**Volume per atom of CoIrRuW (Pmmm) as a function of strain along [100] under uniaxial stress**

At which strain along [100] under uniaxial stress does the volume per atom of CoIrRuW (Pmmm) reach 13.192 Å³, within 0.007 Å³? We answer this with calculations using PBEsol in VASP 6.6.1. Runs can be done at -1.5, -0.75, 0, +0.75 and +1.5 %, and at no other setting.

Run 1 is at -1.5 % and gives 13.160 Å³.

At this point the result is too low. It is known that stretching a crystal usually gives it more volume. Applying this, the next setting is -0.75 %, and the run gives 13.191 Å³.

The result meets the target of 13.192 Å³ within the tolerance. The search stops here.